At which shear strain between [11-20] and [1-100] does the band gap of ZnCd3Se4 (P3m1) come to 0.659 eV, within 0.005 eV? The search answers this with WC calculations in SIESTA 5.4.2. Calculations are available only at 0, +1.5, +3 and +4.5 %.

At +3 %, the first run gives 0.600 eV.

This is below the target. A second point is needed to see the trend. At 0 % the value is 0.661 eV.

This value is close enough to the target. The search is complete.